Lattice parameter a of Ti8C5 (R-3m) as a function of pressure

The aim was to find the pressure at which the lattice parameter a of Ti8C5 (R-3m) reached 6.0334 Å, within 0.0070 Å. This was answered with PET-OMat-S calculations in UPET 0.3.1. Only the settings 0, 4, 8, 12 and 16 GPa were available for the runs.

A first run at 0 GPa gave 6.1349 Å. The result up to this point was too high, and pressure usually shortens the lattice parameters. The search therefore went on with 8 GPa, which gave 6.0518 Å. The step had helped but fell short, and a run further on at 16 GPa gave 5.9877 Å. A linear estimate from the last two runs put the target at about 10.3 GPa. The run was made at 12 GPa, the nearest available, and gave 6.0189 Å. Results for 8 GPa and 12 GPa, neighbouring settings, fell on either side of 6.0334 Å, both outside the tolerance, so no setting was found. The result for 12 GPa, 6.0189 Å, was the closest. On a straight line between the two results the target would be reached at about 10.2 GPa.